The aim is to find the pressure at which the change in volume per atom of Y2CuO4 (I4/mmm) reaches -4.554 %, within 0.200 %. This is determined by a series of PBEsol calculations in Quantum ESPRESSO. Within this study, a crystal can be evaluated at 2, 4, 6 and 8 GPa only.

The first run, at 6 GPa, gives -3.438 %. The value is too high. Since one run alone does not indicate the direction, a further calculation is performed at 2 GPa. It yields -1.254 %. A straight line through the last two results reaches the target at about 8.0 GPa. The nearest available setting, 8 GPa, gives -4.536 %. With this result inside the tolerance, the search is complete after three runs.